Ti3NbN4 (I4/mmm): finding the biaxial strain in the (110) plane that gives the wanted mean nearest-neighbour distance

The task is to find the biaxial strain in the (110) plane that brings the mean nearest-neighbour distance of Ti3NbN4 (I4/mmm) to 2.1238 Å, within 0.0008 Å. Calculations with CHGNet 0.3.0 in the chgnet package answer it. At present the workflow accepts just the settings -0.5, 0, +0.5 and +1 %.

We begin with a run at 0 %, which gives 2.1323 Å.

The current value is too high, and stretching a crystal usually moves its atoms apart. The next run therefore uses -0.5 % and returns 2.1240 Å.

This is within the tolerance, so the search ends.